At what biaxial strain in the (0001) plane does Cd2TeS (P3m1) have a density of 5.40 g/cm³, to within 0.01 g/cm³? I find out with calculations in the unnamed plane-wave code, using PBEsol. The available settings are limited to 0, +1, +2 and +3 %. No other settings can be run.

At 0 % the result is 5.46 g/cm³. I next try +1 %, because the current value is too high and stretching a crystal usually lowers its density. The run gives 5.40 g/cm³. This meets the target of 5.40 g/cm³ within the tolerance, so no further run is needed.